Control of the band gap of SnO2 (C2/m) by share of Sn replaced by Zr

This search seeks the share of Sn replaced by Zr at which the band gap of SnO2 (C2/m) equals 4.44 eV within 0.20 eV, computed with PBEsol in the unnamed plane-wave code. Calculations are available only at 0, 25, 50, 75 and 100 %.

Starting at 75 % gives 3.74 eV. The result lies below the target. To find the direction, we calculate at 50 % and obtain 3.31 eV. The step went the wrong way, so 100 %, on the other side, follows. It gives 4.41 eV. This is within tolerance of the target, and no further runs are needed.